Searching crystals of space group Cm for a target formation energy

Which of 12 crystals of space group Cm has a formation energy of -0.36 eV/atom, to within 0.04 eV/atom? The formation energy is calculated for one candidate at a time, with PBE+D3(BJ) in VASP.

Earlier calculations give the volume per atom of each candidate, as listed in the table below.

| candidate | volume per atom (Å³) |
|---|---|
| NbMoO4 | 11.84 |
| Ga2In4Se5S | 27.08 |
| InSb3Te5Se | 30.14 |
| WMo2Se4S2 | 18.95 |
| Al3Se2S | 23.49 |
| Mo4TeSe4S3 | 19.35 |
| GeSnBi4Se8 | 27.35 |
| NbAsS4 | 20.00 |
| Nb2PdSe3S3 | 19.83 |
| W2Mo2SeS7 | 17.66 |
| Bi3SbTe5Se | 32.21 |
| Ta3MoS8 | 18.29 |

Previous work on crystals of space group Cm shows that a larger volume per atom mostly comes with a higher formation energy, which gives us a sensible order in which to try the candidates. We start with Ga2In4Se5S. Its formation energy is calculated to be -0.51 eV/atom. The value lies below the target, and the next choice is therefore GeSnBi4Se8, with a larger volume per atom of 27.35 Å³. Its result is -0.37 eV/atom. That is within the tolerance, so the search ends here after two runs.